### Finding the thickness of a film with (110) faces for a set minimum direct gap in CdTe (zinc blende)

Here, HSE06@PBE calculations in GPAW 26.7.0 locate the thickness of a film with (110) faces that gives CdTe (zinc blende) a minimum direct gap of 2.02 eV to within 0.01 eV. The calculations use crystal structures relaxed beforehand with another method, LDA. Only the settings 6.8, 9.1, 11.3 and 13.6 Å are available for this search.

The search begins at 11.3 Å, which yields 2.10 eV.

Too high so far. Since one run cannot show the direction, the search tries 13.6 Å next, which gives 2.02 eV.

The value falls within the tolerance of the target, which ends the search.